Task: find the pressure at which the change in volume per atom of LaSi (Pnma) reaches -4.296 %, within 0.200 %. Calculations with PET-OMat-S in UPET. Runs are available only at 1, 2, 3 and 4 GPa.

At 2 GPa: -2.961 %.

Value too high. Probe at 3 GPa to find the direction: -4.248 %.

The result is close enough to -4.296 %. Search ends.